This section searches for the pressure that gives NbW (CsCl type) a density of 13.5 g/cm³, with a tolerance of 0.1 g/cm³. All runs use PBE, as implemented in Quantum ESPRESSO. Calculations are available only at 0, 4, 8 and 16 GPa.

The first run, at 4 GPa, gives 13.8 g/cm³. The value so far is too high. Since pressure raises the density, the next setting is 0 GPa, which gives 13.5 g/cm³. This meets the target of 13.5 g/cm³ within the tolerance, and no further runs are needed.